Which of 13 crystals that contain calcium has a band gap of 0.86 eV, within 0.10 eV? To answer this, the band gap is computed with PBEsol, using FLEUR MaX-R8.1, for one candidate at a time. All structures had first been relaxed using PBE, and these calculations start from the relaxed geometries. Each candidate's mean atomic mass is known beforehand and appears in the following table.

| candidate | structure | mean atomic mass (u) |
|---|---|---|
| SrCaZr2O6 | P4/mmm | 41 |
| CaGa2Sb2 | R-3m | 85 |
| CaCu5 | P6/mmm | 60 |
| CaF2 | fluorite | 26 |
| Ca3ZnO4 | Pm-3m | 31 |
| CaZr2SnO6 | P4/mmm | 44 |
| Ca6MgAu | C2/m | 58 |
| CaZrSb2 | R-3m | 94 |
| CaLiCu4 | Cmmm | 50 |
| CaTiO3 | R-3 | 27 |
| CaSm | R-3m | 95 |
| Ca2ZnCdS4 | P4/mmm | 48 |
| Ca2NF | R-3m | 28 |

The choice is guided by earlier results for crystals that contain calcium, in which a higher mean atomic mass was mostly accompanied by a smaller band gap.

For the first candidate, Ca2ZnCdS4, the calculated band gap is 0.00 eV.

Since the result is below the target, a crystal with a lower mean atomic mass is chosen next. This is SrCaZr2O6, whose mean atomic mass is 41 u, and its result is 3.25 eV.

The last two results, joined by a straight line, indicate a mean atomic mass of about 46 u. The next candidate is therefore CaZr2SnO6, whose mean atomic mass of 44 u is closest, and the calculation gives 2.55 eV.

The interval from 44 u to 48 u is where, according to the results and the guiding rule, the mean atomic mass of the wanted crystal should lie. None of the candidates not yet computed falls inside it, and the search therefore ended without a result. Its closest approach was Ca2ZnCdS4, at 0.00 eV.